# Results of the maximum gap near the Fermi level search over point defects in crystals that contain iodine

Which of the 13 point defects in crystals that contain iodine has a maximum gap near the Fermi level of 1.9 eV, give or take 0.1 eV? I checked one candidate at a time with rev-vdW-DF2 calculations in VASP.

For each candidate, the change in volume per atom is known from previous calculations:

| candidate | crystal structure | defect | change in volume (%) |
|---|---|---|---|
| SbSI | Pnma | Se-doped, cell of 24 atoms | -1.631 |
| BiIO | P4/nmm | Sn-doped, cell of 24 atoms | -0.725 |
| La2GeI2 | R-3m | 7.14% Te | -0.412 |
| BiSeI | Pnma | S-doped, cell of 24 atoms | -1.555 |
| CdPb2I6 | P3m1 | Ag-doped, cell of 36 atoms | -1.768 |
| SbI3 | R-3 | 25% Zn | -5.303 |
| SbSeI | P2_1/c | Te-doped, cell of 36 atoms | -0.640 |
| BiI | C2/m | As-doped, cell of 24 atoms | -1.411 |
| GeI2 | CdI2 type | Ga-doped, cell of 27 atoms | -0.956 |
| IrTe6I3 | R-3c | Pt-doped, cell of 40 atoms | -0.073 |
| PbI2 | P6_3mc | 25% Bi | 1.164 |
| BiSI | Pnma | Se-doped, cell of 24 atoms | -1.744 |
| InI | Cmcm | Te-doped, cell of 24 atoms | -3.369 |

The guide here was a trend from earlier results for point defects in crystals that contain iodine, in which a larger change in volume per atom mostly comes with a smaller maximum gap near the Fermi level.

S-doped BiSeI came first and gave 1.2 eV. That is too low, so the next candidate needed a smaller change in volume per atom: Te-doped InI, with -3.369 %. It gave 0.8 eV. Against the rule of thumb, Te-doped InI took the result further from the target, which shows that the change in volume per atom isn't all that matters. To bring the value up, I chose SbI3 with 25% Zn, with a smaller change in volume per atom of -5.303 %, and it gave 1.9 eV. Since this is within the tolerance, this crystal is the answer, found after three runs.